**Screening crystals that contain germanium for a target formation energy**

This brief searches 14 crystals that contain germanium for a formation energy of -0.6619 eV/atom within 0.0400 eV/atom. Candidates are calculated one by one with PET-OMAD-S in UPET. Below is the volume per atom of each candidate, taken from earlier calculations.

| candidate | volume per atom (Å³) |
|---|---|
| GeSn2Pb2 (Imm2) | 34.782 |
| Ge3Sn3N8 (Pm) | 14.381 |
| SiGe5C4 (Cm) | 13.441 |
| SiGeSn (Cm) | 25.249 |
| TaWGe (P4/nmm) | 16.126 |
| HfTi3Si2Ge2 (Pm) | 15.636 |
| Si3Ge3Sn2 (R3m) | 24.370 |
| GeSn2P4 (P2_1/m) | 26.314 |
| Si3GeC4 (P-43m) | 10.711 |
| Si3Ge3N8 (C2) | 10.431 |
| TaPt6SiGe (P-6) | 15.319 |
| Si6GeC (Pm) | 17.385 |
| Si2Ge3Sn (Pmn2_1) | 23.476 |
| LiSiGe (R3m) | 18.429 |

In crystals that contain germanium, as earlier results show, a higher formation energy mostly accompanies a larger volume per atom. The search uses this as a guide. First comes Ge3Sn3N8. Its formation energy is 0.0502 eV/atom. The last result is too high, so a crystal with a smaller volume per atom comes next: Si3Ge3N8, at 10.431 Å³. It gives -0.6618 eV/atom. Close enough to -0.6619 eV/atom, so this crystal is the one looked for.